We have 11 crystals that contain calcium and want one with a band gap of 1.088 eV, within 0.200 eV. The band gap is calculated for one candidate at a time, with r2SCAN+D3(BJ)-ATM using the unnamed plane-wave code. The following table shows the formation energy of the candidates, as found in earlier calculations.

```
candidate          formation energy (eV/atom)
CaPdS2O (Cmcm)                          -1.11
Ca2PH3O6 (P-62m)                        -2.14
BaCaSn2O6 (I-42m)                       -2.48
CaTiO3 (R-3)                            -3.44
Ca3Ag3AsP2 (P3)                         -0.91
CaCdSn2P4 (I-4)                         -0.35
CaAlAsO (P6_3mc)                        -2.09
SrCa2As2 (P-3m1)                        -1.42
SrCaZn4P4 (C2/m)                        -0.85
CaSO4 (Cmcm)                            -2.45
CaTiO3 (P4mm)                           -3.43
```

Among crystals that contain calcium, earlier results show a general pattern: where the formation energy is higher, the band gap is mostly smaller. This helps guide the search. Our first choice is CaTiO3 (P4mm), and its band gap turns out to be 2.600 eV. This is too high, so a crystal with a higher formation energy comes next: BaCaSn2O6, with -2.48 eV/atom. It gives 2.463 eV. This is above the target. A higher formation energy should help. CaAlAsO has a formation energy of -2.09 eV/atom, and its result is 2.534 eV. The rule of thumb does not hold for CaAlAsO, whose result lies further from the target. Clearly more than the formation energy counts here, and we continue. Since the value is too high, we choose SrCa2As2, which has a higher formation energy of -1.42 eV/atom. The calculation yields 1.889 eV. A straight line through the last two results puts the target at a formation energy of about -0.59 eV/atom. Of the remaining candidates, CaCdSn2P4 comes nearest, with -0.35 eV/atom, and gives 1.165 eV. That is close enough to 1.088 eV, and the search ends with this crystal.